This page records a search among 12 arsenic-doped crystals for a change in volume per atom of 4.7 %, with a tolerance of 0.2 %. Each candidate is calculated in turn with r2SCAN in the unnamed plane-wave code. Earlier calculations provide the distance to the site's neighbours for every candidate, shown here.

<table>
<tr><th>candidate</th><th>crystal structure</th><th>defect</th><th>mean distance to neighbours (Å)</th></tr>
<tr><td>Cd3SeS2</td><td>P3m1</td><td>As-doped, cell of 24 atoms</td><td>2.611</td></tr>
<tr><td>Si6Ge3Sn</td><td>R3m</td><td>As-doped, cell of 70 atoms</td><td>2.474</td></tr>
<tr><td>ThS2</td><td>Pnma</td><td>As-doped, cell of 24 atoms</td><td>3.226</td></tr>
<tr><td>La4BiSb</td><td>I4mm</td><td>As-doped, cell of 30 atoms</td><td>3.299</td></tr>
<tr><td>Ga5InP6</td><td>Cm</td><td>As-doped, cell of 24 atoms</td><td>2.468</td></tr>
<tr><td>MgGeN2</td><td>Pna2_1</td><td>As-doped, cell of 32 atoms</td><td>2.363</td></tr>
<tr><td>SiGeSn2</td><td>P3m1</td><td>As-doped, cell of 32 atoms</td><td>2.708</td></tr>
<tr><td>ZnAg2GeTe4</td><td>I-4</td><td>As-doped, cell of 32 atoms</td><td>2.482</td></tr>
<tr><td>CuBC4N4</td><td>P-43m</td><td>As-doped, cell of 40 atoms</td><td>1.641</td></tr>
<tr><td>WSiGe</td><td>Pmmn</td><td>As-doped, cell of 24 atoms</td><td>2.702</td></tr>
<tr><td>SiO2</td><td>P4_2/mnm</td><td>As-doped, cell of 24 atoms</td><td>1.923</td></tr>
<tr><td>MgTe</td><td>R3m</td><td>As-doped, cell of 42 atoms</td><td>2.675</td></tr>
</table>

For arsenic-doped crystals, previous results suggest that the change in volume per atom is usually smaller when the distance to the site's neighbours is larger. This steers the search. A first calculation, for As-doped MgTe, yields a change in volume per atom of -0.8 %. The value falls short of the target, which points to a smaller distance to the site's neighbours. The next candidate is As-doped SiO2, with 1.923 Å, giving 4.6 %. This is the crystal in question, found after two runs.